Calculations with SevenNet-0 in SevenNet 0.13.0 were used to determine at which pressure the density of CrWCN (I-4m2) came to 11.285 g/cm³, within 0.010 g/cm³. Runs were possible at 0, 2, 4 and 6 GPa and at no intermediate or further settings.

The first run, at 0 GPa, gave 11.064 g/cm³. Because pressure raises the density, and the value obtained so far was too low, the appropriate next setting was 4 GPa. It gave 11.209 g/cm³. A straight line through the last two runs reached the target at about 6.1 GPa. The nearest available setting was 6 GPa, which gave 11.282 g/cm³. The result lay within the tolerance of the target, so the search for 11.285 g/cm³ was complete after three runs.